Goal: among 17 crystals of space group Cm that contain arsenic, find one with a mean nearest-neighbour distance of 2.590 Å within 0.020 Å. The mean nearest-neighbour distance is computed with MACE-MPA-0 in MACE 0.3.16 for one candidate after another.

For each candidate I already have the mean atomic mass:

| candidate | mean atomic mass (u) |
|---|---|
| GaIn5As6 | 91.11 |
| Al5InAs6 | 58.27 |
| Al5SbAs4 | 55.64 |
| GaIn5As2N4 | 70.81 |
| Al3InBi3As | 112.20 |
| TaNb3As2P2 | 83.93 |
| Al4Ga4As5PN2 | 51.28 |
| WMoAs2P2 | 81.93 |
| Ga4SbAs5 | 77.53 |
| Al2GaAs3 | 58.08 |
| Al3InSbAs3 | 67.79 |
| Ga6AsP5 | 54.01 |
| B3AsP2 | 28.22 |
| Nb2AsP3 | 58.94 |
| Al4Ga3As6P | 56.97 |
| GaIn2As3 | 87.35 |
| Al3InB2As6 | 55.58 |

For crystals of space group Cm that contain arsenic, earlier results link a higher mean atomic mass to a larger mean nearest-neighbour distance in most cases. That guided which candidate I took.

The first calculation, for B3AsP2, gives a mean nearest-neighbour distance of 1.993 Å. Below the target, so next comes GaIn5As6, whose mean atomic mass is higher at 91.11 u. It gives 2.606 Å. This crystal meets the criterion, so I stopped after two runs.